### Finding the number of layers that gives In2SeS (R3m) the wanted minimum direct gap

We're searching for the number of layers that gives In2SeS (R3m) a minimum direct gap of 2.225 eV, plus or minus 0.050 eV, by running r2SCAN+D3(BJ) in GPAW at several settings. We took the structures as relaxed with PBE+D3(BJ) and then ran the calculations on them. Runs exist for 1, 2, 3 and 4 layers. Those are the only settings we can pick from.

At 2 layers, the first calculation comes out at 1.589 eV. That's too low, but one run doesn't tell us which way to go, so we try 1 layer next. It gives 2.202 eV. Since this is within the tolerance of the target value, there is no need for another run.